At which share of Cu replaced by In does YCu (CsCl type) have a lattice parameter a of 3.472 Å, to within 0.010 Å? Calculations with SevenNet-l3i5 in SevenNet are used to answer this. The available settings are 0, 25, 50, 75 and 100 %, and runs at settings in between are not possible.

Starting at 75 %, the calculation gives 3.721 Å. The result lies above the target. To find out which way to move, a second run is made at 25 %, giving 3.578 Å. Not far enough yet. Continuing in the same direction to 0 % gives 3.478 Å. That is close enough to 3.472 Å, and the search stops after three runs.